We look for an ionisation energy of 5.71 eV, within 0.10 eV, among 12 films with (001) faces. The candidates are calculated one after the other with PBE, run in VASP.

The mean nearest-neighbour distance of each candidate has been calculated before. These results are collected below.

```
candidate,crystal structure,film,mean nearest-neighbour distance (Å)
SnSe2(001),Fd-3m,11.1 Å,2.69
TiO2(001),Pnma,13.6 Å,1.86
CaWO4(001),I4_1/a,11.5 Å,1.91
RbF(001),rock salt,17.2 Å,2.84
ScTaO4(001),P2/c,5.2 Å,1.91
K3Ag2F5(001),–,"14 Å, Ag at the surface",2.55
ScAlInN3(001),–,"13 Å, In at the surface",2.12
SrS(001),rock salt,12.1 Å,2.99
SrSnO3(001),Pnma,11.6 Å,2.15
Ag2CO3(001),P2_1/m,15.0 Å,1.59
NiWO4(001),P2/c,9.9 Å,1.86
PbS(001),rock salt,15.0 Å,2.86
```

Among films with (001) faces, a larger mean nearest-neighbour distance has mostly gone with a lower ionisation energy in earlier results. This helps us decide which candidate to try.

We begin with ScTaO4(001). Its ionisation energy comes out as 6.82 eV.

The value is above the target. We therefore choose SrSnO3(001), which has a larger mean nearest-neighbour distance of 2.15 Å, and obtain 5.88 eV.

That is too high, so next we pick a crystal with a larger mean nearest-neighbour distance: K3Ag2F5(001), at 2.55 Å. It gives 6.16 eV.

For K3Ag2F5(001) the value went the wrong way, although the rule of thumb said otherwise. The mean nearest-neighbour distance alone does not decide the outcome, and we continue. We are above the target, so the next crystal should have a larger mean nearest-neighbour distance. RbF(001) fits, with 2.84 Å, and gives 5.67 eV.

This is within the tolerance of the target, so this crystal is the one we were looking for.